The task is to find, among 12 crystals that contain aluminium, one with a minimum direct gap of 2.27 eV ± 0.09 eV. The candidates are calculated one after another with r2SCAN+rVV10 in VASP. The structures were not relaxed with the method used here but were obtained earlier with r2SCAN.

For all candidates the mean atomic mass is known in advance:

\begin{tabular}{lrr}
\hline
candidate & structure & mean atomic mass (u) \\
\hline
La2YAlO6 & P4/mmm & 48.97 \\
AlGaIn2O6 & P-6m2 & 42.23 \\
AlGa4N5 & I-4m2 & 37.59 \\
Sc5Al3N8 & P-6m2 & 26.11 \\
AlIn2Sb2As & I-4m2 & 95.84 \\
Al2SbAs & R3m & 62.66 \\
AlIn2SbAs2 & Imm2 & 88.04 \\
LiAlO2 & I4\_1/amd & 16.48 \\
Sc2AlN3 & P-3m1 & 26.49 \\
Al3Ga4As7 & Cm & 63.16 \\
Al5GaAs3P3 & P3m1 & 43.53 \\
AlGaIn2P4 & Cm & 56.28 \\
\hline
\end{tabular}

For crystals that contain aluminium, earlier results suggest that a higher mean atomic mass usually comes with a smaller minimum direct gap, so the choice follows that trend.

1. The first candidate is AlGaIn2P4. Its minimum direct gap comes out as 1.65 eV.
2. The result is below the target. The next candidate should have a lower mean atomic mass, and La2YAlO6 (mean atomic mass 48.97 u) gives 2.25 eV.

This matches the target of 2.27 eV within the tolerance. The crystal sought has been found.